We search 13 crystals of space group I4/mmm for a maximum zone-centre phonon frequency without LO shift of 250.34 cm⁻¹. The tolerance is 20.00 cm⁻¹. Candidates are calculated one at a time with PET-OMAD-S in UPET. Earlier calculations give the mean nearest-neighbour distance of each candidate. The table lists these values.

| candidate | mean nearest-neighbour distance (Å) |
|---|---|
| TaAl2Pt | 2.7640 |
| Ba2PbO4 | 2.2656 |
| LaCo2Si2 | 2.4249 |
| MgSn2SeS2 | 2.6966 |
| Ba2HfO4 | 2.2372 |
| TaAl2Ru | 2.7157 |
| Y2Sc2BN5 | 1.9382 |
| LuPd2Si2 | 2.5030 |
| Hf2TaC3 | 2.2435 |
| CaRh2P2 | 2.4482 |
| Ta3NbC4 | 2.2153 |
| Zr4P4C | 2.4394 |
| Ti2Cd | 2.8037 |

Among crystals of space group I4/mmm, a larger mean nearest-neighbour distance mostly goes with a lower maximum zone-centre phonon frequency without LO shift. Earlier results show this. It guides which candidate to try next.

We calculate Ba2PbO4 first. Its maximum zone-centre phonon frequency without LO shift is 547.67 cm⁻¹.

Above the target, so we move to a larger mean nearest-neighbour distance. MgSn2SeS2 (2.6966 Å) yields 256.63 cm⁻¹.

This is the crystal we wanted. No further candidates are needed.